### Finding the biaxial strain in the (001) plane at which Pb2SeS (P4/nmm) reaches a target strain normal to the plane

Which biaxial strain in the (001) plane gives Pb2SeS (P4/nmm) a strain normal to the plane of -0.09 %, within 0.01 %? Runs with LDA in CP2K 2026.2 are carried out until this is settled. Runs are available at -1, -0.5, +0.5 and +1 % and at no other settings.

At -0.5 %, the calculation yields 0.05 %. It is known that a crystal that is stretched in a plane usually gets thinner across it. With the present value too high, the search therefore continues with +0.5 %, and the result is -0.05 %. The last two runs suggest, by a linear estimate, a setting of about +0.90 %. The closest one available is +1 %, and it yields -0.09 %. The result falls within the tolerance, and the search stops after three runs.